### Finding the shear strain between [0001] and [1-100] that gives Sb (R-3m) a chosen mean nearest-neighbour distance

At which shear strain between [0001] and [1-100] does the mean nearest-neighbour distance of Sb (R-3m) come to 2.922 Å, within 0.001 Å? The following runs with PBEsol in VASP 6.6.1 settle this. In this workflow the setting can take the values 0, +2.25, +4.5 and +6.75 % and nothing in between.

At 0 %, the first calculation gives 2.933 Å. With the first result too high and the first setting already at the edge of the range, there is only one direction left to search. Running +2.25 % next gives 2.922 Å. With that, the target is reached within the tolerance and the workflow stops.